Which of 10 crystals of three elements has an effective electron mass of 0.275 mₑ, within 0.020 mₑ? Candidates are calculated one at a time with optB88-vdW in CP2K 2026.2. Before these calculations, each structure was relaxed with PBE. The band gap of every candidate is known from earlier calculations and is listed below.

| candidate | band gap (eV) |
|---|---|
| GaInO3 (R32) | 1.345 |
| InBN2 (R3m) | 0.817 |
| CaClF (P4/nmm) | 5.620 |
| Mg2Pb3Se5 (I4/mmm) | 0.696 |
| Cd4PbSe5 (Imm2) | 1.105 |
| BaClF (P4/nmm) | 5.431 |
| Si4GeC5 (P3m1) | 2.147 |
| Al5AgS8 (F-43m) | 1.312 |
| Zr3TiO8 (Amm2) | 2.694 |
| Sc5InN6 (Cmmm) | 0.417 |

For crystals of three elements, the effective electron mass is mostly larger where the band gap is larger, according to earlier results. The next candidate is chosen on this basis.

Starting with Zr3TiO8, the result is 2.374 mₑ. Next, with a smaller band gap: Sc5InN6 (0.417 eV), giving 0.285 mₑ. The search stops here, since this crystal matches 0.275 mₑ.